## A target elastic constant C33 among crystals of space group R3m

The question: which of 10 crystals of space group R3m has an elastic constant C33 of 54.9 GPa, within 3.0 GPa? The elastic constant C33 is calculated with LDA in CP2K, for one candidate at a time.

From earlier calculations we have the mean nearest-neighbour distance of all candidates. The table lists them.

```
candidate    mean nearest-neighbour distance (Å)
AlInCdO4                                    1.98
Al2Ga2Sb3As                                 2.56
BiSbSe3                                     2.85
InTlSe3                                     2.73
SnPbSeS                                     2.89
CdHgSeS                                     2.54
Mo2TeSeS2                                   2.47
SiPbSb2                                     2.64
MoAsBr                                      2.54
SnSb2Te2Se2                                 2.90
```

We use a rule from earlier results for crystals of space group R3m. A larger mean nearest-neighbour distance usually comes with a lower elastic constant C33. This guides the choice.

1. InTlSe3 comes first. Its elastic constant C33 is 65.3 GPa.
2. That is too high. So we pick a crystal with a larger mean nearest-neighbour distance: BiSbSe3, whose mean nearest-neighbour distance is 2.85 Å. It gives 58.6 GPa.
3. The result is above the target. We move to SnPbSeS, with a larger mean nearest-neighbour distance of 2.89 Å. Its result is 90.7 GPa.
4. SnPbSeS does not follow the rule of thumb. Its result is further from the target. Other things besides the mean nearest-neighbour distance matter, so we press on. A larger mean nearest-neighbour distance should bring the value down. So we try SnSb2Te2Se2, at 2.90 Å. The result is 53.2 GPa.

So this crystal is the one sought. We stop here.